### Finding the pressure at which CsSnI3 (cubic perovskite) reaches a target shortest interatomic distance

For CsSnI3 (cubic perovskite), we look for the pressure that gives a shortest interatomic distance of 3.135 Å within 0.030 Å. Each run is a calculation with PBEsol in the unnamed code. Each run must use one of the following settings: -1, 0, 30 and 50 GPa.

Starting at 0 GPa, the value comes out as 3.065 Å.

Because the current value is too low and pressure usually brings the atoms closer together, the setting is moved accordingly. The run at −1 GPa gives 3.132 Å. This result lies within the tolerance of the target, and the search ends here.